Finding a crystal with a given volume per atom among crystals that contain thulium

We want a crystal with a volume per atom of 16.9 Å³, to within 0.4 Å³, from a list of 11 crystals that contain thulium. The calculations, with PBE in VASP, go one candidate at a time.

Each candidate comes with a known mean atomic mass, as listed here.

| candidate | mean atomic mass (u) |
|---|---|
| Tm4Ni2C5 (Pmm2) | 77.56 |
| Tm2Ni7AsP3 (Pmn2_1) | 70.50 |
| Tm2CoB4 (Ibam) | 62.86 |
| TmAl6Fe2Co4 (Immm) | 52.17 |
| Er2TmMn13B2 (Cmmm) | 68.85 |
| TmCr4C (P6/mmm) | 64.82 |
| Tm2Mn9Co3As7 (Pm) | 73.03 |
| Tm2Mn3Sn5 (Cmc2_1) | 109.62 |
| TmHg (CsCl type) | 184.76 |
| Tm2Ga2Ni15 (R-3m) | 71.46 |
| Tm2NiSi3 (P6/mmm) | 80.13 |

Among crystals that contain thulium, a higher mean atomic mass has mostly gone together with a larger volume per atom in earlier results, and the search makes use of this. We start with Tm2Mn3Sn5. Its volume per atom is 21.7 Å³. Too high, so we move to a lower mean atomic mass. The choice is Er2TmMn13B2, whose mean atomic mass is 68.85 u, and its result is 13.3 Å³. Following a straight line through the latest pair of results gives a mean atomic mass of about 86.32 u. At 80.13 u, Tm2NiSi3 is the closest candidate left, and it gives 17.9 Å³. A straight line through the last two results puts the target at a mean atomic mass of about 77.68 u. Of the candidates left, Tm4Ni2C5 comes nearest (77.56 u), and it gives 13.6 Å³. So the search ends without finding the crystal it was looking for. Taken together, the earlier results and the search rule narrow the mean atomic mass down to between 77.56 u and 80.13 u, a window that none of the remaining candidates enters. The nearest approach to the target of 16.9 Å³ was made by Tm2NiSi3, with 17.9 Å³.